A crystal with a target defect formation energy among lead vacancies in crystals that contain oxygen

Which of 8 lead vacancies in crystals that contain oxygen has a defect formation energy of −1.3 eV, within 0.3 eV? I calculated the defect formation energy for one candidate at a time, using r2SCAN in VASP.

Earlier calculations already give the outward shift of the neighbours of every candidate. They are listed below.

```
candidate    crystal structure                                      defect  mean outward shift of neighbours (Å)
ZrTi2Pb3O9                  Pm  Pb vacancy (6-fold site), cell of 29 atoms                                  0.26
TiTaPb2O6               P4/mmm                Pb vacancy, cell of 29 atoms                                  0.04
HfTi4Pb5O15                 Cm  Pb vacancy (site 4 of 5), cell of 24 atoms                                  0.07
WMoPb2O8                   I-4  Pb vacancy (site 2 of 2), cell of 23 atoms                                  0.26
PbHBrO                    Pnma                Pb vacancy, cell of 31 atoms                                  0.25
BaPbO3                    Imma                Pb vacancy, cell of 29 atoms                                  0.11
NbPbO3        cubic perovskite                Pb vacancy, cell of 39 atoms                                  0.06
Ag5Pb2O6                 P-31m                Pb vacancy, cell of 25 atoms                                  0.34
```

The choice of candidates rests on earlier results for lead vacancies in crystals that contain oxygen: those with a larger outward shift of the neighbours mostly have a higher defect formation energy. First candidate: the Pb vacancy in BaPbO3, giving 8.4 eV. Too high. I moved to a smaller outward shift of the neighbours with the Pb vacancy in TiTaPb2O6 (0.04 Å), which gives −1.5 eV. This crystal is the one being sought, so the search ends after two runs.